This section describes a search among 13 crystals that contain silver for a maximum zone-centre phonon frequency without LO shift of 412.5 cm⁻¹, with a tolerance of 20.0 cm⁻¹. Calculations are performed with PET-MAD-S 1.6 in UPET, one candidate at a time.

Below, each candidate is listed with its mean nearest-neighbour distance from earlier calculations.

| candidate | structure | mean nearest-neighbour distance (Å) |
|---|---|---|
| BeAg2GeS4 | I-42m | 2.2551 |
| Sr2Ag2BiAs | P-6m2 | 2.9539 |
| InAg2Sn | P-6m2 | 2.9613 |
| SrAgBiSe3 | P2_1/m | 2.8632 |
| LiAl2AgSe4 | I-4 | 2.4512 |
| AgAuPdSn2 | P3m1 | 2.7647 |
| Cs2TiAg2Te4 | P4_2/mcm | 2.9603 |
| Zn2InAgSe4 | Pm | 2.4777 |
| ScAgSe2 | I-42d | 2.5967 |
| KAgGeS3 | P2_1 | 2.4086 |
| Ga4Ag3 | Amm2 | 2.7551 |
| Sc2AgGeN4 | P-6m2 | 2.0351 |
| GaInAg2O4 | P-3m1 | 2.0807 |

The choice of candidates is guided by earlier results for crystals that contain silver, in which a larger mean nearest-neighbour distance mostly goes with a lower maximum zone-centre phonon frequency without LO shift.

A first calculation is made for Cs2TiAg2Te4, yielding 277.6 cm⁻¹.

This result is below the target, so a crystal with a smaller mean nearest-neighbour distance is taken next: Ga4Ag3, whose mean nearest-neighbour distance is 2.7551 Å. It gives 196.4 cm⁻¹.

Contrary to expectation, Ga4Ag3 gives a value further from the target. This indicates that the mean nearest-neighbour distance is not all that counts, and further candidates are considered. A smaller mean nearest-neighbour distance is sought in the next candidate because the last result lies below the target. This leads to KAgGeS3, with 2.4086 Å, which gives 419.3 cm⁻¹.

With this result inside the tolerance, the crystal is identified as the one sought, after three runs.